Looking among crystals of space group P-3m1 for a given minimum direct gap

Question: which of the 13 crystals of space group P-3m1 has a minimum direct gap of 2.0 eV, within 0.1 eV? I calculate the minimum direct gap with LDA in GPAW, one candidate at a time. Before these calculations I had relaxed all crystal structures with r2SCAN.

I already have the mean atomic mass for each of them:

| candidate | mean atomic mass (u) |
|---|---|
| SiGe | 50.36 |
| Ca2SF2 | 30.04 |
| BaHfAs2O8 | 49.47 |
| SrCa2N2 | 39.16 |
| La2YScO6 | 50.77 |
| BaHfN2O8 | 39.32 |
| ScGa2InO6 | 39.52 |
| CaZn2P2 | 46.56 |
| BaMg2P2 | 49.58 |
| Al7InN8 | 25.98 |
| LaLuAl2O6 | 46.38 |
| BaSr2Ti3O9 | 40.01 |
| BaMg2As2 | 67.16 |

My choice follows earlier results for crystals of space group P-3m1, in which a higher mean atomic mass mostly came with a smaller minimum direct gap.

The first crystal I calculate is BaHfN2O8, with a minimum direct gap of 3.1 eV. Too high. I switch to a higher mean atomic mass, choosing BaHfAs2O8 at 49.47 u: 3.9 eV. Against the rule of thumb, BaHfAs2O8 takes me further from the target. The mean atomic mass alone does not decide it, and I go on. Since the value is too high, I pick BaMg2As2, whose mean atomic mass is higher at 67.16 u. Result: 1.2 eV. The result is too low. Next is La2YScO6, with a mean atomic mass of 50.77 u, which is lower. It gives 2.0 eV. This crystal meets the target of 2.0 eV, and the search is over.